The goal is a maximum zone-centre phonon frequency without LO shift of 187 cm⁻¹, within 10 cm⁻¹. We test 11 crystals that contain arsenic one by one, using PBEsol in the unnamed plane-wave code.

We already know the mean atomic mass of all candidates. The table shows it.

| candidate | structure | mean atomic mass (u) |
|---|---|---|
| In4Sb3As | P-43m | 112.44 |
| In2AsN | P3m1 | 79.64 |
| Al5InAs6 | P31m | 58.27 |
| Al4SbAs2P | P3m1 | 51.31 |
| Al3AuAs2Se2 | P-4m2 | 73.21 |
| SrLa3As3S | P-6m2 | 95.15 |
| TaNbAsP | Imm2 | 94.94 |
| AlGa2InAs4 | Amm2 | 72.62 |
| Ga5InAs2N8 | P-42m | 45.33 |
| MgAs2O6 | C2/m | 30.02 |
| Al5AsP4 | I-4 | 33.37 |

For crystals that contain arsenic, mean atomic mass and maximum zone-centre phonon frequency without LO shift mostly move in opposite directions in earlier results. A higher mean atomic mass therefore suggests a lower maximum zone-centre phonon frequency without LO shift.

We start with Al5InAs6. It gives 357 cm⁻¹. Too high, so a crystal with a higher mean atomic mass is tried: In2AsN, at 79.64 u, which gives 474 cm⁻¹. In2AsN breaks the rule of thumb. Its result lies further from the target. Other factors besides mean atomic mass matter. The search continues. Since the value is too high, we try In4Sb3As. Its mean atomic mass of 112.44 u is higher. The result is 191 cm⁻¹. This is the crystal sought. In total, three runs were made.